At which strain along [010] under uniaxial stress does the volume per atom of Ca2ZnPt (Amm2) reach 24.340 Å³, within 0.020 Å³? Calculations with PET-MAD-S 1.6 in UPET 0.3.1 can answer this. Runs were possible at a fixed set of settings only. These were -1.6, -0.8, 0, +0.8 and +1.6 %.

The first run is at -0.8 %. It gives 24.248 Å³. The search tries +0.8 % next and gets 24.432 Å³. The reason for this choice is simple. The value was too low, and stretching a crystal usually gives it more volume. Fitting a straight line to the last two runs gives about 0.00 %. So the next run is at 0 %. It gives 24.333 Å³. That meets the target of 24.340 Å³, so the search is over.